The goal is an ionisation energy of 6.651 eV, within 0.100 eV. There are 14 films that contain nitrogen to choose from, and each is calculated with vdW-DF-cx in SIESTA only when needed. The crystal structures were relaxed beforehand with PBE, a different method from the one used for these values.

Known from earlier calculations, the band gap of each candidate is given in the following table.

| candidate | crystal structure | film | band gap (eV) |
|---|---|---|---|
| Sc5InN6(010) | Cmmm | 20.5 Å | 0.336 |
| B3P2N(110) | – | 10 Å, N at the surface | 0.727 |
| ZnSiN2(11-20) | R3m | 6.1 Å | 1.474 |
| Sc2Al3N5(11-20) | – | 8 Å, Sc at the surface | 2.297 |
| Ga3InN4(10-10) | – | 11 Å, In at the surface | 0.427 |
| GaInN2(11-20) | R3m | 5.1 Å | 0.563 |
| ScGa3N4(10-10) | – | 11 Å, Sc at the surface | 1.483 |
| TaAlN2O(010) | Cc | 6.1 Å | 1.344 |
| Al3Ga2N5(11-20) | – | 8 Å, Ga at the surface | 2.358 |
| Si2N2O(010) | Cmc2_1 | 11.1 Å | 2.972 |
| GaN(10-10) | – | 11 Å, Ga at the surface | 1.490 |
| Al3In2N5(11-20) | – | 8 Å, In at the surface | 0.962 |
| AlBN2(11-20) | P3m1 | 7.1 Å | 2.110 |
| AlN(11-20) | – | 8 Å, Al at the surface | 2.734 |

Earlier results for films that contain nitrogen show that those with a larger band gap mostly have a higher ionisation energy, and this guides the choice.

We start with Sc5InN6(010). Its ionisation energy comes out as 3.820 eV. Since the result is too low, we pick a crystal with a larger band gap, namely Si2N2O(010) (2.972 eV), and get 6.639 eV. Here the search ends, since this is the crystal we wanted.